We look for the strain along [001] under uniaxial stress that brings the transverse strain of Ti3CoPd2Ge3 (Amm2) to -0.67 %. A deviation of 0.07 % is allowed. The method is PBE, in VASP. The available settings are -2, -1, +1 and +2 %, and no others.

The calculation at +1 % comes first. It gives -0.36 %. The current value is too high. Physics tells us that a crystal that is stretched in one direction usually shrinks across it. This points to +2 %, which gives -0.71 %. This is within the tolerance. The search ends. Exactly -0.67 % would follow at about +1.89 %, by interpolation between the runs.